Searching crystals that contain niobium for a given density

This part of the data set asks which of 13 crystals that contain niobium has a density of 7.652 g/cm³, within 0.300 g/cm³. The density is calculated for one candidate at a time with r2SCAN in VASP. For every candidate, the mean atomic mass is already known. It is given in the following table.

<table>
<tr><th>candidate</th><th>mean atomic mass (u)</th></tr>
<tr><td>Nb2Al3CuRu4 (Amm2)</td><td>73</td></tr>
<tr><td>Hf4Nb2CN5 (P-3m1)</td><td>82</td></tr>
<tr><td>BaSr2Nb3O9 (P-3m1)</td><td>49</td></tr>
<tr><td>Ti3NbSi4 (Pmmm)</td><td>44</td></tr>
<tr><td>NbMoO5 (I4mm)</td><td>38</td></tr>
<tr><td>Nb3VO8 (Cmmm)</td><td>38</td></tr>
<tr><td>Ta2Nb4C3 (P-3m1)</td><td>86</td></tr>
<tr><td>Nb3Ga2W3 (R32)</td><td>121</td></tr>
<tr><td>Nb2MoO8 (Cmm2)</td><td>37</td></tr>
<tr><td>TaNbV4N6 (Amm2)</td><td>47</td></tr>
<tr><td>Ta3Nb3C4 (P3m1)</td><td>87</td></tr>
<tr><td>NbSbTe4 (Imma)</td><td>121</td></tr>
<tr><td>Hf3Nb5N8 (Amm2)</td><td>70</td></tr>
</table>

For crystals that contain niobium, the mean atomic mass and the density have mostly risen together in earlier results. Those with a higher mean atomic mass tend to have a higher density, and this guides the choice. The search starts with Nb3VO8, whose density turns out to be 5.516 g/cm³. Too low, so the next choice is BaSr2Nb3O9, whose mean atomic mass is higher (49 u). The result is 6.086 g/cm³. A linear estimate from the last two results places the target near a mean atomic mass of 79 u. The closest remaining candidate is Hf4Nb2CN5, at 82 u. It gives 11.961 g/cm³. The last result is too high, so a crystal with a lower mean atomic mass is next: Hf3Nb5N8, whose mean atomic mass is 70 u. It gives 10.405 g/cm³. This search did not find a matching crystal in four runs. Its results, read together with the search rule, place the wanted mean atomic mass between 49 u and 70 u. No untried candidate has a mean atomic mass within those bounds. The closest value obtained was 6.086 g/cm³, for BaSr2Nb3O9.